Goal: among 12 crystals that contain oxygen, one with a density of 8.982 g/cm³, within 0.300 g/cm³. The density is calculated per candidate with PBE in the unnamed plane-wave code.

Each candidate's mean atomic mass is already available. The table lists it.

| candidate | mean atomic mass (u) |
|---|---|
| Ca3O2 (R-3m) | 30.4 |
| ZnO (P4_2/mnm) | 40.7 |
| Al3GaO6 (Cm) | 24.7 |
| Ga3O4 (Fd-3m) | 39.0 |
| CdSb2O2 (P6/mmm) | 77.6 |
| Rb3NaO2 (P-3m1) | 51.9 |
| Pb2O (Pn-3m) | 143.5 |
| LaHfO (Cmmm) | 111.1 |
| NaZrO2 (P-3m1) | 36.6 |
| LiTaO3 (R3c) | 47.2 |
| TaBi3O7 (Cm) | 83.6 |
| SnO2 (Pa-3) | 50.2 |

Within crystals that contain oxygen, earlier results show that the density is mostly higher when the mean atomic mass is higher. Candidates are chosen with this in mind.

1. The first candidate is ZnO. Its density comes out as 5.242 g/cm³.
2. We need a higher value and therefore a higher mean atomic mass. The next candidate, LaHfO (111.1 u), yields 9.306 g/cm³.
3. This is too high, so the next candidate has a lower mean atomic mass: TaBi3O7, with 83.6 u. It gives 9.087 g/cm³.

The result matches the target of 8.982 g/cm³, so this is the crystal sought. The search ends after three runs.